**Screening crystals that contain hafnium for a target mean nearest-neighbour distance**

Which of 11 crystals that contain hafnium has a mean nearest-neighbour distance of 2.53 Å, to within 0.03 Å? Each candidate is calculated in turn with PET-OMat-S in UPET. Known values of mean atomic mass for the candidates are as follows.

```
candidate   structure  mean atomic mass (u)
ZrHfN2            R3m                 74.43
HfTaWC3          I4mm                 96.55
MgHfHg6         P-6m2                175.79
Zr3HfN4         P-6m2                 63.52
Zr3HfN4        P4/mmm                 63.52
HfMnZn           Ama2                 99.60
HfSi3Ge2C2         Pm                 54.00
HfMoP2           Imm2                 84.10
ZrHf2VN4         Cmmm                 69.40
HfSi3O8          Cmmm                 32.56
Hf3As4          I-43d                119.31
```

In earlier results for crystals that contain hafnium, those with a higher mean atomic mass have mostly had a larger mean nearest-neighbour distance. This trend, which holds for crystals that contain hafnium, is used to guide the choice.

The first candidate is Hf3As4, with a mean nearest-neighbour distance of 2.76 Å.

Since this lies above the target, the next candidate is HfMnZn, with a lower mean atomic mass of 99.60 u. It gives 2.53 Å.

This is the crystal being sought, so the search ends here.